Runs with r2SCAN in the unnamed code are used to find the biaxial strain in the (001) plane at which NbAlO4 (Pbcn) reaches a static permittivity of 92. A deviation of up to 3 is accepted. We can run at -2.4, -1.2, 0, +1.2 and +2.4 %. No other settings are possible.

A run at 0 % comes first. It gives 78. This is too low. One run does not show which way to go. A second run at -2.4 % gives 69.

By a linear estimate, the target lies at about +3.7 %. The next run is at +2.4 %, the nearest available setting. It yields 122. Between 0 % and +2.4 %, the value must pass the target. A run at +1.2 % gives 91. This is close enough to the target of 92. The search is complete.